This search looks for the strain along [100] under uniaxial stress that brings the Fermi velocity of LuGaIn2 (P4/mmm) to 7.38 ×10⁵ m/s within 0.01 ×10⁵ m/s. All runs use PBEsol in VASP 6.6.1. The available settings were limited to -0.8, 0, +0.8 and +1.6 %.

Starting at +0.8 %, the calculation gives 7.50 ×10⁵ m/s.
A second run at -0.8 % is needed, because the value is too high and one point alone does not show the direction. It gives 7.38 ×10⁵ m/s.
With 7.38 ×10⁵ m/s at -0.8 %, the target is met after two runs.